Using VASP 6.6.1 with PBEsol, the workflow calculates the density of 11 crystals that contain niobium one by one until it finds a value of 5.0 g/cm³, within 0.2 g/cm³. The following table lists the known mean atomic mass of each candidate.

```
candidate  structure  mean atomic mass (u)
NbInSi2O8      I-4m2                    33
Li2NbOsN6        R-3                    38
Nb3V2N5         Amm2                    45
BaNb2PbO6      Fm-3m                    63
TaNbAsN           Cm                    91
Zr3NbN4        Pm-3m                    53
TiNbSi2         Pmm2                    49
TaNb2P3         P3m1                    77
TaNb5P6           R3                    69
Nb6SnPb         Pm-3                   110
TaNbTe8         P422                   129
```

Since, among crystals that contain niobium, the density has mostly been higher where the mean atomic mass is higher, the workflow takes this into account when choosing the next candidate.

The first calculation, for TaNbAsN, yields 10.9 g/cm³. Since the result lies above the target, a crystal with a lower mean atomic mass is taken next: NbInSi2O8, at 33 u, which gives 5.1 g/cm³. This crystal is therefore the one the search was looking for, and the search ends after two runs.